**Screening crystals of space group R-3m by density**

Which of 9 crystals of space group R-3m has a density of 6.124 g/cm³, within 0.200 g/cm³? We calculate the density candidate by candidate with PBE in VASP. Each candidate comes with a known mean atomic mass, as listed here:

| candidate | mean atomic mass (u) |
|---|---|
| Mg2SeS4 | 37 |
| Bi2Te2O | 138 |
| BaTa3O2 | 119 |
| Ge5As | 73 |
| Cd2Te | 117 |
| CdMo2 | 101 |
| Li2ClF | 17 |
| Mg3O2 | 21 |
| MnO2 | 29 |

For crystals of space group R-3m, earlier results link a higher mean atomic mass with a higher density in most cases. The next choice relies on this. For CdMo2, the first candidate, we obtain a density of 9.159 g/cm³. To lower the result, we pick Mg2SeS4, whose mean atomic mass is lower at 37 u. The calculation gives 2.466 g/cm³. The last two results define a line that meets the target at a mean atomic mass of roughly 72 u. We choose Ge5As, with 73 u, and get 4.905 g/cm³. We end the search after three runs with no crystal found. Applied to the values obtained, the rule that guides the search requires a mean atomic mass between 73 u and 101 u. All untried candidates lie outside this window. The closest value is Ge5As's, 4.905 g/cm³.